We look for the biaxial strain in the (110) plane at which NaLaTa2O6 (P4/mmm) has a volume per atom of 12.88 Å³. A deviation of up to 0.03 Å³ is accepted. Each run is a PET-OMAD-S calculation with UPET. Only the settings -2, -1, 0, +1 and +2 % are available for runs.

Starting point: +1 %. This gives 12.83 Å³. So far the result is too low. From physics, stretching a crystal usually gives it more volume. The next setting is chosen on the side this points to. +2 % gives 12.96 Å³. The target of 12.88 Å³ lies between the results for +1 % and +2 %. These two settings are neighbours. Neither result falls within the tolerance. The nearest is +1 %, at 12.83 Å³. A linear estimate puts the matching setting at about +1.4 %.